Y2ScInN4 (Cm): adjusting biaxial strain in the (001) plane to reach a given electronic permittivity

The task in this entry is to find the biaxial strain in the (001) plane at which the electronic permittivity of Y2ScInN4 (Cm) comes to 8.202, with a tolerance of 0.009. I use r2SCAN in the unnamed code. I can only run calculations at the following settings: -2, -1, 0, +1 and +2 %.

A first calculation at 0 % yields 8.249. That is too high, and one run does not show which way to go, so I make a second run at +2 %. It gives 8.347.

A linear estimate from the last two runs puts the target near −1.0 %. I run at −1 %, the closest available setting, and get 8.200. This meets the target of 8.202 within the tolerance, so no further run is needed.